I wanted to know at which biaxial strain in the (0001) plane the strain normal to the plane of MnSnO3 (R-3) would come to -2.285 %, within 0.200 %. This was worked out with rigid-ion Morse calculations in LAMMPS. Because runs were possible at -3, -1.5, +1.5 and +3 % only, the search was restricted to this set of settings.

A first run was made at -1.5 %. It gave 1.216 %.
At this point the value was too high. From physics, a crystal that is stretched in a plane usually gets thinner across it. Following this, +1.5 % was run next and gave -1.174 %.
A straight line through the last two runs reached the target at about +2.9 %. The nearest available setting was +3 %, which gave -2.282 %.
As this was close enough to -2.285 %, the search was finished.